## Co2Sn3Pb (Fmm2): locating the pressure that yields a chosen density

This entry records a search for the pressure at which Co2Sn3Pb (Fmm2) has a density of 10.46 g/cm³, to within 0.03 g/cm³. All runs use r2SCAN in the unnamed plane-wave code. It should be recorded that runs were possible at 0, 2, 4, 6 and 8 GPa and at no other settings.

The first run, at 8 GPa, gave 10.77 g/cm³.

Given that pressure raises the density, a value that is too high indicates on which side the next setting should lie. Accordingly, 6 GPa was chosen and gave 10.62 g/cm³.

According to a linear estimate based on the last two runs, the target lies at about 3.9 GPa. The nearest possible setting is 4 GPa, and it gave 10.46 g/cm³.

The target is thus met within the tolerance, and the search concludes.